Which biaxial strain in the (001) plane gives Y2C3N6 (C2/m) the wanted density

The task for Y2C3N6 (C2/m) is to find the biaxial strain in the (001) plane that brings its density to 3.80 g/cm³, within 0.01 g/cm³, using r2SCAN calculations in the unnamed code. Available settings for the runs: -4.5, -3, -1.5 and 0 %, and no others.

A first run is made at 0 % and gives 3.53 g/cm³. Result too low at this point. It is known that stretching a crystal usually lowers its density. Following that, −1.5 % was tried and gave 3.62 g/cm³. Fitting a straight line to the last pair of runs points to about −4.5 %. At −4.5 %, the nearest setting on offer, the result is 3.80 g/cm³. This meets the tolerance. Search finished.